To find which of 10 crystals that contain aluminium came to a bulk modulus of 66.1 GPa, within 6.0 GPa, candidates were calculated singly in UPET 0.3.1 with PET-OMat-S.

Values of formation energy from earlier calculations were available for all candidates and are given below.

| candidate | formation energy (eV/atom) |
|---|---|
| Al5Co2Ir3 (C2/m) | −0.810 |
| MgAl4 (R-3m) | 0.025 |
| MnAl5Co2PtIr (Pm) | −0.667 |
| AlNiAgPt (Pmmm) | −0.384 |
| AlInB2Sb4 (Cm) | 0.372 |
| Al5Ni (C2/m) | −0.143 |
| YScAl2N4 (P2/m) | −1.397 |
| TiAl4Ag2Mo (P4/mmm) | −0.009 |
| Al3Mo3SiGe2 (C2) | −0.306 |
| AlInAs2 (Pmn2_1) | −0.346 |

Among crystals that contain aluminium, a higher formation energy had mostly gone with a lower bulk modulus in earlier results. The choice was guided by this. The first candidate was Al5Co2Ir3, whose bulk modulus came out as 204.2 GPa. Since the value exceeded the target, the next candidate was AlInB2Sb4, with a higher formation energy of 0.372 eV/atom. Its result was 54.0 GPa. To raise the value, MgAl4 was calculated next, its formation energy being 0.025 eV/atom and thus lower. The result was 64.4 GPa. With this result the crystal sought was found, and no further candidates were calculated.